Screening films that contain tungsten for a given surface energy

Which of 9 films that contain tungsten has a surface energy of 3.0 J/m², within 0.1 J/m²? I calculate the surface energy one candidate at a time with PET-OMAD-S in UPET.

The table below lists the mean nearest-neighbour distance of every candidate, taken from earlier calculations.

| candidate | crystal structure | film | mean nearest-neighbour distance (Å) |
|---|---|---|---|
| WGe2(110) | I4/mmm | 4.7 Å | 2.59 |
| TaWMo(010) | Amm2 | 4.5 Å | 2.62 |
| AlW2Si3(110) | P4mm | 9.1 Å | 2.56 |
| TaW(010) | Cmmm | 11.5 Å | 2.73 |
| Rh3W(0001) | P6_3/mmc | 8.8 Å | 2.56 |
| TiRh2W(110) | P4/mmm | 7.9 Å | 2.55 |
| W4Mo3(110) | I4/mmm | 11.1 Å | 2.66 |
| Pt3W(100) | I4/mmm | 3.9 Å | 2.60 |
| IrWO4(010) | Cmmm | 6.7 Å | 1.96 |

Among films that contain tungsten, a larger mean nearest-neighbour distance has mostly gone with a higher surface energy in earlier results. This guides which candidate I try next. First, IrWO4(010): 1.1 J/m². Below the target, so the next candidate should have a larger mean nearest-neighbour distance. WGe2(110), at 2.59 Å, gives 1.7 J/m². The result is below the target. Next is TaW(010), whose mean nearest-neighbour distance is larger at 2.73 Å. It gives 3.0 J/m². The result is close enough to 3.0 J/m². I take this crystal as the answer.